### Reaching a target mean nearest-neighbour distance in AlGaAsP (R3m) by adjusting the biaxial strain in the (11-20) plane

This section asks what biaxial strain in the (11-20) plane brings the mean nearest-neighbour distance of AlGaAsP (R3m) to 2.4115 Å. A tolerance of 0.0020 Å applies, and the calculations use GFN1-xTB in tblite 0.8.0. Calculations are available only at -1, -0.5, 0, +0.5 and +1 %.

The first setting tried is −0.5 %. It gives 2.4082 Å. The value so far is too low. It is known that stretching a crystal usually moves its atoms apart. The next run therefore uses +0.5 %, which gives 2.4218 Å. One result at −0.5 % and one at +0.5 % lie on either side of the target. An intermediate run at 0 % gives 2.4165 Å. The settings −0.5 % and 0 % are neighbours, and their results enclose the target of 2.4115 Å. Both fall outside the tolerance. Of the two, −0.5 % is closer, with 2.4082 Å. The target would be reached at about −0.30 % on a straight line between them.

For reference, the runs are listed below. The order follows the sequence of the calculations.

```
strain (%)  mean nearest-neighbour distance (Å)
−0.5                                     2.4082
0.5                                      2.4218
0                                        2.4165
```